# Finding the share of Lu replaced by Hf that gives LuB2 (P6/mmm) a chosen lattice parameter c

This section describes how I searched for the share of Lu replaced by Hf at which the lattice parameter c of LuB2 (P6/mmm) equals 3.57 Å within 0.01 Å, with calculations at the PBEsol level in VASP. Only 0, 33.3, 66.7 and 100 % can be used as settings.

The first run, at 66.7 %, gives 3.50 Å. Because the result is too low and a single point gives no direction, the next run was at 100 %. It yields 3.45 Å. A linear estimate from the last two points gives about 20 %, so I chose the nearest available setting, 33.3 %. This yields 3.57 Å. This is within the tolerance of the target, so I stopped the search here.